Setting the density of RbBSe3 (P2_1/c) through the biaxial strain in the (100) plane

For RbBSe3 (P2_1/c), find the biaxial strain in the (100) plane that gives a density of 4.09 g/cm³, within 0.01 g/cm³. Method PET-OMAD-S, program UPET. Choice of setting is restricted to -0.8, 0, +0.8 and +1.6 %.

Beginning at 0 %: 4.17 g/cm³.

So far the value is too high. It is known that stretching a crystal usually lowers its density, so the next run uses +1.6 % and gives 4.09 g/cm³.

This lies within tolerance. No further runs are needed.